We look for the strain along [110] under uniaxial stress at which the density of ZnGa2O4 (spinel) equals 6.20 g/cm³, allowing a tolerance of 0.01 g/cm³. The answer comes from calculations with HSE06 in the unnamed code. Keep in mind that runs exist only for -1.5, 0, +1.5 and +3 %, so the answer must be one of these settings.

We begin at 0 %, where the calculation gives 6.17 g/cm³.
The value so far is too low. Since stretching a crystal usually lowers its density, the next setting to try is −1.5 %, which gives 6.20 g/cm³.
This meets the target within the tolerance, and the search stops after two runs.